Locating a prescribed formation energy among crystals of four elements

This section reports on a search among 10 crystals of four elements for one with a formation energy of −0.99 eV/atom, with a tolerance of 0.06 eV/atom. Each candidate is calculated in turn with SevenNet-0+D3(BJ) in SevenNet. For each candidate, the volume per atom has been determined in earlier calculations. These values are as follows.

| candidate | structure | volume per atom (Å³) |
|---|---|---|
| ZrPbI2O2 | P4mm | 22.878 |
| Ti2SnPb3O9 | Cmmm | 12.823 |
| Mg2Zn3Cd2Te7 | R3m | 31.315 |
| ScSb3Te5Se | Cm | 28.617 |
| K3NaSe2O8 | P-3m1 | 16.162 |
| Cs2Cu2Br3Cl3 | Cm | 27.741 |
| Sr2CaTeO6 | C2/m | 14.078 |
| LaGd3Pt4Bi4 | P-43m | 25.549 |
| K3NaS2O8 | P-3m1 | 14.612 |
| ZrHf2TiCl16 | P1 | 26.064 |

Among crystals of four elements, earlier results indicate that a larger volume per atom mostly goes with a higher formation energy. The selection of candidates is guided accordingly.

The first candidate is Sr2CaTeO6, whose formation energy comes out as −2.54 eV/atom.

Since the value falls short of the target, the next candidate was chosen with a larger volume per atom. This is ScSb3Te5Se, at 28.617 Å³, and the result was −0.41 eV/atom.

A straight line through the last two results places the target at a volume per atom of about 24.658 Å³. Of the remaining candidates, LaGd3Pt4Bi4 comes nearest, at 25.549 Å³, and it gave −1.02 eV/atom.

As this agrees with the target of −0.99 eV/atom, the crystal in question is the one sought, found after three runs.